We search 8 crystals of space group P4_2/mmc for a density of 4.858 g/cm³, allowing 0.100 g/cm³ either way. One candidate at a time, the density is calculated with PBEsol in VASP.

The following table gives the known mean atomic mass for every candidate.

```
candidate,mean atomic mass (u)
TiH,24.44
PtS,113.57
CuO,39.77
TiO,31.93
ZrH,46.12
ScCoC,38.63
AgO,61.93
CdSe,95.69
```

Among crystals of space group P4_2/mmc, a higher mean atomic mass usually goes with a higher density, according to earlier results. This helps us decide which candidate to try next.

Our first calculation is for ZrH, with a result of 6.025 g/cm³.

The result is above the target. We therefore move to a lower mean atomic mass and try TiO (31.93 u), which gives 4.400 g/cm³.

Joining the last two results with a straight line points to a mean atomic mass of about 35.93 u. Among the remaining crystals, ScCoC is closest with 38.63 u. It yields 4.918 g/cm³.

That makes this crystal the one we wanted, and the search is done.